Identifying one of the crystals that contain germanium with a specified bulk modulus

Among 10 crystals that contain germanium, a crystal with a bulk modulus of 145 GPa is sought, within a tolerance of 5 GPa. Each candidate is calculated in turn, with MACE-MPA-0 in MACE.

Earlier calculations provide the volume per atom for every candidate, as given in the following table.

```
candidate	structure	volume per atom (Å³)
InAgGe2O6	R-3	14.23
GeSn9	R3m	34.49
SiGe4Sn3C2	Cm	20.88
Ir8Si7Ge	Cm	14.62
CrWSi2Ge2	Amm2	13.86
CoNi2Ge6	Immm	15.72
Si2GeC3	P3m1	11.11
Pd6SiGeSn	P-6	15.89
RuOs3GeSn3	P1	16.75
ZnFe6Ge	P2/m	12.47
```

Earlier results for crystals that contain germanium show that those with a larger volume per atom mostly have a lower bulk modulus. This trend guides the choice of candidates here. For InAgGe2O6, the first candidate, the calculation gave 75 GPa. The value lies below the target. The next calculation was for Si2GeC3, which has a smaller volume per atom (11.11 Å³), and the result was 194 GPa. A linear estimate from the last two results placed the target at a volume per atom of about 12.39 Å³. The nearest candidate left was ZnFe6Ge (12.47 Å³), which gave 148 GPa. This identifies the crystal in question, and no further candidates were examined.